This search seeks the pressure at which the lattice parameter c of Cs2NaInI6 (P4/mmm) equals 11.8499 Å within 0.0200 Å, computed with PBEsol in VASP. The accessible settings are restricted to 0, 0.5, 1 and 1.5 GPa.

The first run, at 0 GPa, gives 12.0235 Å.

Because pressure usually shortens the lattice parameters, a value that is too high points to 0.5 GPa. It gives 11.8476 Å.

This is within tolerance of the target, and no further runs are needed.

Between the runs, interpolation gives about 0.493 GPa for exactly 11.8499 Å.